The density of Mg2SiSnAs4 (I-4) is to be brought to 4.08 g/cm³, within 0.01 g/cm³, by a suitable choice of biaxial strain in the (100) plane. The calculations use r2SCAN in VASP. Only the settings -2, -1, 0, +1 and +2 % are available for runs.

The first run, at 0 %, gives 4.04 g/cm³.
Here the value is too low, and stretching a crystal usually lowers its density. This points to -1 % as the next setting, which yields 4.08 g/cm³.
Since this falls within the tolerance, the search is complete after two runs.